Goal: find the biaxial strain in the (11-20) plane at which the band gap of InP (wurtzite) reaches 0.62 eV, within 0.01 eV. Calculations with PBEsol in Quantum ESPRESSO 7.5. Only -3, -2, -1 and 0 % are open for calculation.

First run at −1 % gives 0.67 eV. Result too high, direction unknown. At −2 %: 0.71 eV. Straight-line estimate: +0.3 %. Next run at 0 %, the nearest available, returns 0.63 eV. This result is close enough to 0.62 eV, and the search ends.